### Selecting one of the crystals of space group R3m by formation energy

I looked among 12 crystals of space group R3m for a formation energy of -0.3959 eV/atom, within 0.0500 eV/atom. The formation energy was calculated for one candidate after another, with PBEsol in Quantum ESPRESSO 7.5. Below, each candidate is listed with its known mean atomic mass.

```
candidate   mean atomic mass (u)
Si2GeN4                     26.4
In2B3As4N                   57.6
Al2SbAs                     62.7
BaTiO3                      46.6
Mg2Zn2CdS5                  45.2
TiNbAsC                     56.9
Zn3Cd2Te5                  105.9
Al2Cd4AgIr                 100.5
CaMnSeS                     51.5
NbVCN                       42.5
AlGa4AsP4                   50.5
TiMoCN                      42.5
```

I relied on a trend seen in earlier results for crystals of space group R3m: where the mean atomic mass is higher, the formation energy is mostly higher as well.

The first candidate is Al2Cd4AgIr, and its formation energy comes out as -0.0228 eV/atom. The result lies above the target, so the next candidate was Al2SbAs, with a lower mean atomic mass of 62.7 u. Its result is -0.2437 eV/atom. Since the result is too high, the next candidate has a lower mean atomic mass. I chose In2B3As4N (57.6 u), which gives 0.1761 eV/atom. The rule of thumb failed for In2B3As4N, whose result moved away from the target. The mean atomic mass is not the only factor, so I went on with the search. Since the result is too high, the next candidate has a lower mean atomic mass. I chose NbVCN (42.5 u), which gives -0.8858 eV/atom. A straight line through the last two results puts the target at a mean atomic mass of about 49.5 u. Of the remaining candidates, AlGa4AsP4 comes nearest, at 50.5 u. It gives -0.4158 eV/atom. This crystal meets the target of -0.3959 eV/atom, and I ended the search here.